Finding the biaxial strain in the (0001) plane that brings ZrTaSi2 (R-3m) to a chosen volume per atom

We look for the biaxial strain in the (0001) plane that brings the volume per atom of ZrTaSi2 (R-3m) to 17.65 Å³, within 0.02 Å³, using PBEsol calculations in the unnamed code. We can compute the crystal only at -2, -1, 0, +1 and +2 %.

A first calculation at 0 % yields 17.73 Å³. The current value is too high. It is known that stretching a crystal usually gives it more volume, so the search shifts to -2 % and finds 17.52 Å³.

A straight line through the last two runs reaches the target at about -0.8 %. The nearest available setting is -1 %, and it gives 17.64 Å³. That is within the tolerance, so the search stops here.

The table that follows brings the runs together in the order in which we performed them.

| strain (%) | volume per atom (Å³) |
|---|---|
| 0 | 17.73 |
| -2 | 17.52 |
| -1 | 17.64 |